The aim is to identify, among 14 crystals that contain aluminium, one with a minimum direct gap of 1.026 eV within 0.100 eV. The candidates are calculated one after the other with SCAN in GPAW 26.7.0. The geometries had been obtained in advance by relaxation with PBEsol. The mean atomic mass of each candidate is already known and is listed in the table below.

```
candidate       structure  mean atomic mass (u)
Al2GaN3              P3m1                 27.62
AlGaB2N4               Cm                 21.79
AlBPN                P3m1                 20.69
AlN             rock salt                 20.49
Al2GaAsP2            P3m1                 43.43
AlGa2InO6              R3                 37.72
Al2Ga4As5P           P3m1                 61.54
Al5GaN6              P3m1                 24.06
Al2GaIn2As5            C2                 72.79
Al5Ga2InSb2As6         Pm                 67.64
Al3P2N               P3m1                 26.15
Al3SbAsP             P3m1                 51.43
ScAlN2               P3m1                 24.99
Al2HgTe4              I-4                109.28
```

Among crystals that contain aluminium, earlier results indicate that the minimum direct gap is mostly smaller where the mean atomic mass is higher. The candidates are selected with this in mind.

The search begins with AlGaB2N4, and its minimum direct gap is found to be 4.469 eV. Since the value exceeds the target, a candidate with a higher mean atomic mass is chosen, namely Al2GaIn2As5 (72.79 u). The calculation yields 1.095 eV. Since this value lies within the tolerance, the crystal is identified as the one that was sought, two runs having been made in all.